The aim is to identify which of 13 sheets that contain zirconium has an ionisation energy of 5.98 eV, within 0.06 eV. The ionisation energy is calculated for one candidate at a time, using r2SCAN in the unnamed plane-wave code. The table below lists the previously calculated mean nearest-neighbour distance for each of the candidates.

| candidate | mean nearest-neighbour distance (Å) |
|---|---|
| ZrTeSe | 2.7674 |
| ZrSnS4 | 2.5603 |
| ZrTi2Se6 | 2.5828 |
| Zr2Hf2Te4SeS3 | 2.6676 |
| ZrSnSe2S2 | 2.6168 |
| Zr3TiS8 | 2.4996 |
| Zr2SeS3 | 2.5857 |
| Zr2TiSe6 | 2.6084 |
| ZrSe3 | 2.5410 |
| Zr3SeS5 | 2.5768 |
| Zr2TeSeS2 | 2.6473 |
| Zr2Hf2Te4Se3S | 2.7009 |
| ZrSeS | 2.6117 |

Earlier results for sheets that contain zirconium show that those with a larger mean nearest-neighbour distance mostly have a lower ionisation energy. This relation is used to guide the choice of candidates.

The search begins with Zr2TeSeS2. Its ionisation energy is calculated to be 5.59 eV. As the result is too low, a candidate with a smaller mean nearest-neighbour distance is taken next. For Zr2TiSe6 (2.6084 Å), the calculation gives 5.81 eV. From the last two results, a linear estimate indicates a mean nearest-neighbour distance of approximately 2.5783 Å. The next candidate is therefore Zr3SeS5 (2.5768 Å), with the result 6.53 eV. Since the result exceeds the target, the next candidate should have a larger mean nearest-neighbour distance. Zr2SeS3, at 2.5857 Å, is selected and yields 6.48 eV. The search ends without a match. Based on the results so far and the rule that guided the search, the wanted crystal should have a mean nearest-neighbour distance between 2.5857 Å and 2.6084 Å, but none of the remaining candidates falls in that interval. After four runs, the closest result was that of Zr2TiSe6, at 5.81 eV.